## The Drude plasma energy of crystals of space group F-43m that contain molybdenum: a search for a given value

This search aimed to find, among 12 crystals of space group F-43m that contain molybdenum, one whose Drude plasma energy came within 0.2 eV of 7.2 eV. Each candidate was calculated in turn with PBEsol using the unnamed code.

The table below lists the volume per atom of the candidates, as obtained in earlier calculations.

```
candidate	volume per atom (Å³)
AlCuWMo	14.40
TiIrWMo	14.97
AlNiWMo	13.98
CoCuAgMo	13.24
TiNbRuMo	15.23
TiNiWMo	14.26
TaWMo2	15.90
NbRuMo2	15.35
TaW2Mo	15.98
TiVIrMo	14.15
TaAlWMo	15.78
ZrTiIrMo	16.09
```

Among crystals of space group F-43m that contain molybdenum, earlier results had shown that a larger volume per atom was mostly accompanied by a higher Drude plasma energy. I used this to choose the next candidate.

The search began with TiVIrMo, which gave 3.2 eV. The result was too low. A candidate with a larger volume per atom was therefore chosen, TaW2Mo at 15.98 Å³, and it gave 7.3 eV. It was thus the crystal the search had aimed at, and no further candidates were examined.